Finding a crystal with a given minimum direct gap among crystals that contain mercury

Which of 12 crystals that contain mercury comes to a minimum direct gap of 2.237 eV, within 0.050 eV, is found by calculating the candidates one after another with HSE06@PBE in GPAW. The atomic positions and cell shapes come from an earlier relaxation with PBEsol, a different method from the one used for the values themselves. Each candidate comes with a known mean atomic mass, as listed here.

| candidate | mean atomic mass (u) |
|---|---|
| Cd4HgS5 (P6_3mc) | 81.05 |
| MgHgSe2 (Pm) | 95.71 |
| Mg3HgTe3S (P3m1) | 86.05 |
| Zn3HgSe4 (Cm) | 89.08 |
| Hg6Si2O7 (C2/m) | 91.45 |
| Ba2CdHgS4 (Pmn2_1) | 89.49 |
| Zn3CdHg2Se6 (Cm) | 98.63 |
| ZnHgSnS4 (I-4) | 73.27 |
| Cd3HgS4 (Pm) | 83.26 |
| HgPbSeS (P3m1) | 129.71 |
| Rb2HgO2 (I4/mmm) | 80.70 |
| Zn3Hg3SeS5 (P3m1) | 86.43 |

In earlier results for crystals that contain mercury, the mean atomic mass and the minimum direct gap have mostly moved in opposite directions, so that a higher mean atomic mass meant a smaller minimum direct gap. The search follows this trend.

First in line is MgHgSe2, with a result of 1.340 eV.

This is too low, so the next candidate should have a lower mean atomic mass: Cd4HgS5, with 81.05 u. It gives 1.569 eV.

To bring the value up toward the target, we take ZnHgSnS4, with a lower mean atomic mass of 73.27 u. Its result is 2.248 eV.

The target of 2.237 eV has now been reached closely enough, and this crystal ends the search after three runs.